Finding the pressure at which the lattice parameter c of ZrTiO4 (R-3m) is 33.326 Å, within 0.040 Å, took several PBEsol calculations in VASP 6.6.1, which I describe below. I should add that I can only run the calculations at 0, 5, 10 and 20 GPa and at nothing in between.

The first run, at 0 GPa, gave 33.561 Å. Since the value was too high and pressure usually shortens the lattice parameters, the sensible next step was 10 GPa. It gave 33.134 Å.

A linear estimate from the last two runs gives roughly 5.5 GPa, and since 5 GPa is the nearest available setting, I ran that and obtained 33.340 Å. Since this lies within the tolerance, the search was complete after three runs.